Calculations with PBEsol in SIESTA are used to find the biaxial strain in the (0001) plane for which MgSiO3 (R-3) attains a density of 3.84 g/cm³, to within 0.01 g/cm³. The settings considered here are restricted to -3, -2, -1 and 0 %.

Starting at 0 %, the calculation gives 3.72 g/cm³. It is known that stretching a crystal usually lowers its density. With the current value too low, the calculation was therefore repeated at -2 %, which yielded 3.84 g/cm³. With this value, the target of 3.84 g/cm³ is met within the tolerance, so the search was ended after two runs.